**Tuning the minimum direct gap of CaZnO2 (P-4m2) by biaxial strain in the (001) plane**

Which biaxial strain in the (001) plane gives CaZnO2 (P-4m2) a minimum direct gap of 1.90 eV within 0.01 eV? Calculations with PBEsol in the unnamed code answer this. Only -1.5, -0.75, 0, +0.75 and +1.5 % can be used as settings for the runs.

The first run, at 0 %, gives 1.86 eV.

The value is too low, but a single point gives no direction. At −1.5 % the result is 1.92 eV.

A straight line through the last two runs reaches the target at about −1.00 %. The nearest available setting is −0.75 %, which gives 1.90 eV.

This is within the tolerance, so the search ends after three runs.